### Finding the biaxial strain in the (001) plane that gives LaZr3Si4 (Pm) the required mean nearest-neighbour distance

Target: a mean nearest-neighbour distance of 2.624 Å for LaZr3Si4 (Pm), within 0.001 Å. Setting varied: biaxial strain in the (001) plane. Method: PBE in VASP. Keep in mind that the calculations are available at -2.25, -1.5, -0.75 and 0 % and at no other settings.

At 0 %, the result is 2.644 Å. At this point the result is too high. It is known that stretching a crystal usually moves its atoms apart. Following that, the next run uses -1.5 %, and the value there is 2.625 Å. This falls inside the tolerance, so no further runs are needed. In total the search took two runs.